This search finds the strain along [0001] under uniaxial stress for which In2SbP (R3m) reaches a volume per atom of 30.727 Å³, with a tolerance of 0.005 Å³. Runs use CHGNet 0.3.0 in the chgnet package. Only the following settings are available for runs: -1.5, -0.75, 0, +0.75 and +1.5 %.

Starting at 0 % gives 30.681 Å³. The result falls short of the target. A second run at +0.75 %, to find the direction, gives 30.653 Å³. A linear estimate from the last two runs puts the target at about −1.23 %. The run at −1.5 %, the closest setting, gives 30.728 Å³. This is close enough to 30.727 Å³. The search is complete.